The task is to find, among 13 crystals of space group P3m1, a crystal with a minimum direct gap of 0.854 eV, to within 0.100 eV. Each candidate is calculated separately with rSCAN in GPAW 26.7.0. A different method, PBEsol, was used to relax the structures first. Each candidate comes with a known mean atomic mass, as listed here.

```
candidate  mean atomic mass (u)
YGaN2                      46.7
Ga3InN4                    47.5
Al2GaSb3                   81.5
HfSi4C5                    35.1
SiGe                       50.4
YGa4BN6                    38.6
BeCdSeS                    58.1
ScAlN2                     25.0
GaInN2                     53.1
YScN2                      40.5
HgCdSe2                   117.7
ZnHgSe2                   106.0
Si3GeC4                    25.6
```

A trend from earlier results guides the choice. Among crystals of space group P3m1, those whose mean atomic mass is higher mostly have a minimum direct gap that is smaller.

The first candidate is YScN2, which gives 2.193 eV.

Too high. To bring the value down, we move to a higher mean atomic mass. The next candidate is BeCdSeS with 58.1 u, and it gives 2.397 eV.

This is a setback. BeCdSeS lands further from the target, contrary to the rule of thumb, which shows that the mean atomic mass is not the only factor. We keep searching. We are above the target, so the next crystal should have a higher mean atomic mass. Al2GaSb3 fits, with 81.5 u, and gives 0.892 eV.

The result lies within the tolerance, so we have found the crystal we wanted after three runs.